Search over biaxial strain in the (010) plane for a wanted in-plane stress of Al2NiPt (P2_1)

The aim was to find the biaxial strain in the (010) plane at which the in-plane stress of Al2NiPt (P2_1) reached -6.0 GPa, within 0.6 GPa. Calculations with SCAN in VASP were used to answer this. Runs were possible only at the following settings: -1.6, -0.8, +0.8 and +1.6 %.

A first calculation was made at -0.8 %. The result was -3.0 GPa. At this point the result was too high. It is known that more stretching needs more tensile stress. The search therefore moved to -1.6 %, which gave -6.1 GPa. The tolerance was met at this point, and the search ended.